Matching a required density within crystals of 5 elements

The search covers 12 crystals of 5 elements and seeks a density of 14.9 g/cm³, within 0.5 g/cm³. The density of each candidate is calculated separately with PBE in the unnamed plane-wave code. The mean atomic mass of each candidate is already known and is listed below.

| candidate | structure | mean atomic mass (u) |
|---|---|---|
| Al3Ga5In2Tl2N12 | P1 | 51.50 |
| Rb2AuPtC6N6 | Fm-3m | 44.94 |
| K2YZnC6N6 | Fm-3m | 24.29 |
| Na2GaOsC6N6 | Fm-3m | 28.88 |
| AgPd3Pt5Rh2Ru5 | P1 | 132.11 |
| Rb2ZnPdC6N6 | Fm-3m | 31.18 |
| NaLaMnMoO6 | P-1 | 40.88 |
| NiPdIrWMo | P-3m1 | 127.42 |
| H4C6NClO2 | P1 | 11.25 |
| Zn2Be5Cd2HgTe10 | Cm | 93.86 |
| Zn5Be2CdHg4Te12 | P1 | 116.29 |
| K2MgGaC6N6 | Fm-3m | 20.52 |

Within crystals of 5 elements, earlier results link a higher mean atomic mass to a higher density in most cases. The candidates are chosen accordingly. First, Rb2AuPtC6N6 is calculated, giving a density of 3.1 g/cm³. To raise the value, the next candidate is AgPd3Pt5Rh2Ru5, with a higher mean atomic mass of 132.11 u. Its result is 14.8 g/cm³. This is the crystal that was looked for, and the search ends.